**Matching a wanted elastic constant C44 within a set of crystals of space group F-43m**

The target is an elastic constant C44 of 75.1 GPa, within 1.0 GPa, and the candidates are 10 crystals of space group F-43m. Calculations with EAM in LAMMPS 22 Jul 2025 are run for one of them at a time.

From earlier calculations we already know the mean nearest-neighbour distance of every candidate. They are collected here.

```
candidate  mean nearest-neighbour distance (Å)
TiAlPt4                                  2.735
ZrAg5                                    2.839
FeCoAgPb                                 2.812
NiCu2Ag                                  2.599
TiPt4Mo                                  2.721
TiCu2Au                                  2.692
AlNiCuPt                                 2.544
FeCoNi2                                  2.449
TiAlCuPt                                 2.696
AlNiCuAg                                 2.650
```

Earlier results for crystals of space group F-43m show that those with a larger mean nearest-neighbour distance mostly have a lower elastic constant C44, and this guides the choice.

1. We start with FeCoAgPb, which gives 29.9 GPa.
2. Since the value is too low, we pick a candidate with a smaller mean nearest-neighbour distance. That is NiCu2Ag, at 2.599 Å, which yields 72.8 GPa.
3. If we draw a straight line through the last two results, the target falls at a mean nearest-neighbour distance of roughly 2.588 Å. The closest candidate left is AlNiCuPt, at 2.544 Å, which yields 75.7 GPa.

So this is the crystal in question, and no further candidates need to be checked.